Which of the crystals that contain nitrogen has the wanted maximum zone-centre phonon frequency without LO shift

Goal: a maximum zone-centre phonon frequency without LO shift of 797.2 cm⁻¹, within 30.0 cm⁻¹, among 9 crystals that contain nitrogen. The maximum zone-centre phonon frequency without LO shift comes from MACE-MPA-0+D3(BJ) calculations in MACE 0.3.16, one candidate at a time.

For each candidate, the table below lists the mean nearest-neighbour distance from earlier calculations.

| candidate | mean nearest-neighbour distance (Å) |
|---|---|
| YScInN3 (Imm2) | 2.292 |
| NaNO2 (Imm2) | 1.573 |
| YAl2CNO (R-3m) | 1.984 |
| AlB5P2N4 (Amm2) | 1.542 |
| YScAl2N4 (P4mm) | 1.973 |
| RbTiCuN2 (P-4m2) | 2.192 |
| Si3Pb3N8 (Pm) | 1.859 |
| SiGe5N8 (R-3m) | 1.905 |
| Sc4AlN5 (R-3m) | 2.188 |

Among crystals that contain nitrogen, the mean nearest-neighbour distance and the maximum zone-centre phonon frequency without LO shift have mostly moved in opposite directions in earlier results: where the mean nearest-neighbour distance is larger, the maximum zone-centre phonon frequency without LO shift is usually lower. The search uses this as a guide.

1. The first candidate is SiGe5N8, and its maximum zone-centre phonon frequency without LO shift comes out as 836.3 cm⁻¹.
2. Above target. The next choice is YScAl2N4, with a larger mean nearest-neighbour distance of 1.973 Å, giving 787.6 cm⁻¹.

With this, the crystal that meets the target of 797.2 cm⁻¹ is found, and the search ends.